Matching a target linear thermal expansion coefficient at 300 K within crystals of space group P6/mmm that contain boron

The search covers 11 crystals of space group P6/mmm that contain boron for a linear thermal expansion coefficient at 300 K of 5.91 ×10⁻⁶/K, within 0.05 ×10⁻⁶/K. Each candidate is run separately with PET-OMAD-S in UPET 0.3.1. From earlier calculations, the candidates have the following Debye temperatures:

```
candidate,elastic Debye temperature (K)
Mg3TiB8,1084.8
HfAl3B8,742.5
ZrB2,862.6
HfTi3B8,949.1
Hf3TiB8,720.6
YZr3B8,854.2
Mg3ScB8,1052.2
Hf3AlB8,673.3
VB2,1111.3
HfTa3B8,623.2
HfNb3B8,761.4
```

Among crystals of space group P6/mmm that contain boron, those whose Debye temperature is higher have mostly shown a smaller linear thermal expansion coefficient at 300 K in earlier results. The search uses this as a guide.

The first candidate, ZrB2, gives 6.00 ×10⁻⁶/K.

To come down, the next choice is HfTi3B8, whose Debye temperature of 949.1 K is higher. It gives 5.94 ×10⁻⁶/K.

That matches the target of 5.91 ×10⁻⁶/K, so this is the crystal sought, found after two runs.